Among 14 crystals of space group Pmm2 that contain tin, the aim was to find one whose density of states near the Fermi level is 0.26 states/eV per atom, give or take 0.01 states/eV per atom. Each candidate was calculated in turn with LDA, using VASP. From earlier calculations, the volume per atom of each candidate is as follows:

```
candidate,volume per atom (Å³)
Si3Sn4C,23.559
ZnHg3Pt3Sn,17.647
CdSnTeSe,26.758
ZnCd3Pt3Sn,16.856
Ag3Au3Sn2,17.835
Ag3Pd3Sn2,16.271
Cu3Ag3Sn2,15.611
NiAg5Sn2,16.627
Ni3Cu3Sn2,12.643
Ge3SnPb4,32.003
CoAg5Sn2,16.558
Li3ZnPt3Sn,14.377
Ag5PdSn2,17.102
Mg3ZnPt3Sn,16.169
```

Within crystals of space group Pmm2 that contain tin, earlier results point to a lower density of states near the Fermi level for those with a larger volume per atom in most cases, so I used that as a guide.

First up was Ag5PdSn2, at 0.28 states/eV per atom. Being above the target, this pointed towards a larger volume per atom, so I took Ag3Au3Sn2 next, with a volume per atom of 17.835 Å³, and got 0.27 states/eV per atom. So this is the crystal in question, and the search ended after two runs.